Which strain along [010] under uniaxial stress gives Zr3Hf2VN6 (C2) a volume per atom of 11.28 Å³, to within 0.02 Å³? r2SCAN runs in the unnamed plane-wave code settle this. Runs are possible only at the following settings: -3, -1.5, 0, +1.5 and +3 %.

The search starts at −1.5 %, which gives 11.36 Å³.

−3 % is chosen next, because the value is too high and stretching a crystal usually gives it more volume. It gives 11.28 Å³.

This matches the target of 11.28 Å³ within the tolerance, so the search ends after two runs.